Which of 10 crystals of space group Pm has a band gap of 2.598 eV, within 0.100 eV? The search answers this by calculating one candidate at a time with r2SCAN in Quantum ESPRESSO 7.5. Atomic positions and cells were relaxed beforehand with PBEsol. For every candidate, the mean atomic mass is already known. It is given in the table below.

| candidate | mean atomic mass (u) |
|---|---|
| Pt4RuMoSi6 | 95 |
| ZnBe2CdO4 | 32 |
| BaCaTi2O6 | 37 |
| KNaH2O2 | 16 |
| Co2NiPtSi4 | 60 |
| BaTiO3 | 47 |
| MgMnCd2S4 | 54 |
| Zr2HfTiO8 | 45 |
| NiPd2RuSi4 | 61 |
| MgHg3O4 | 86 |

Within crystals of space group Pm, the band gap is mostly smaller where the mean atomic mass is higher. This rule from earlier results directs the search. The first run is for MgMnCd2S4. It gives 1.657 eV. The value is below the target. The next candidate should have a lower mean atomic mass. Zr2HfTiO8 has 45 u, and it gives 3.926 eV. The last two results define a straight line. It reaches the target at a mean atomic mass of about 50 u. BaTiO3 is nearest among those left, at 47 u, and it gives 2.582 eV. This value is close enough to the target. No further crystal is checked.